The pressure at which the minimum direct gap of Rb2SrSnIBr5 (Pmmm) reaches 1.21 eV, within 0.02 eV, is determined from calculations with SCAN in VASP. The geometries were not relaxed in these calculations but had been optimized earlier with PBEsol. Only the settings 0, 0.5, 1 and 2 GPa could be sampled in the runs.

The first calculation, at 0.5 GPa, gives 1.30 eV. As the value is too high and one run gives no indication of the direction to take, the calculation is repeated at 1 GPa, yielding 1.21 eV. Since the deviation from 1.21 eV is within the tolerance, this setting was accepted and the search was terminated after two runs.